The task: find the biaxial strain in the (11-20) plane at which Cu (hcp) has a strain normal to the plane of -2.05 %, to within 0.20 %. Each run is a PBEsol calculation in VASP 6.6.1. The choice is limited to -2.4, -1.2, +1.2 and +2.4 %, the only settings at which runs can be made.

Start with -1.2 %: the result is 1.23 %.

Because a crystal that is stretched in a plane usually gets thinner across it, a value that is too high points to +2.4 %. That run gives -2.17 %.

This meets the target within the tolerance, and the search ends.

For exactly -2.05 %, interpolation between the runs gives about +2.27 %.